Locating the biaxial strain in the (001) plane at which VTl3Se4 (I-43m) attains a prescribed band gap

This section follows a search for the biaxial strain in the (001) plane that gives VTl3Se4 (I-43m) a band gap of 1.839 eV, within 0.020 eV, the band gap being calculated with LAK in VASP. The crystal structures used here had been relaxed beforehand with PBEsol. The search is confined to the settings -4.5, -3, -1.5 and 0 %, since these are the only ones at which a run can be made.

Starting at −3 %, one obtains 1.624 eV. The result falls short of the target. With only one run it is not yet known which way the setting should change, so a second run follows at −1.5 %, and it yields 1.741 eV.

The last two runs, joined by a straight line, suggest that the target is reached at about −0.2 %. We therefore take 0 %, the nearest setting, and obtain 1.842 eV. The value is within the tolerance, so the search stops at this point.